Using r2SCAN in the unnamed code, we look for the biaxial strain in the (111) plane that brings the strain normal to the plane of PbS (rock salt) to -2.08 %, within 0.20 %. The runs can only be made at the following settings: -2, -1, +1 and +2 %.

A first calculation at +1 % yields -1.04 %. At this point the value is too high. It is known that a crystal that is stretched in a plane usually gets thinner across it, so the search moves to +2 %. The result there is -2.09 %. With this result close enough to -2.08 %, the search ends after two runs. For exactly -2.08 %, interpolation between the runs gives a setting of about +1.99 %.